### Finding the biaxial strain in the (001) plane that gives Sn2Pb6Te5Se3 (Amm2) a chosen density

For Sn2Pb6Te5Se3 (Amm2), what biaxial strain in the (001) plane gives a density of 7.872 g/cm³ within 0.010 g/cm³? Calculations with PBEsol, done in VASP, will tell us. Runs were not possible at arbitrary settings. We could use -1, -0.5, 0, +0.5 and +1 % and no others.

Our first calculation is at 0 %. The result is 7.900 g/cm³. The result so far is too high. Since stretching a crystal usually lowers its density, the next setting should lie on the side that corrects this, so we ran +1 %, which gave 7.753 g/cm³.

Since the target falls between what we got at 0 % and at +1 %, the next run is at +0.5 %, in between. The result is 7.826 g/cm³. No available setting gives a result within the tolerance. The neighbouring settings 0 % and +0.5 % bracket the target of 7.872 g/cm³, yet both miss it. Of the two, 0 % comes closest, at 7.900 g/cm³. Interpolating linearly between them, we would expect the target near +0.19 %.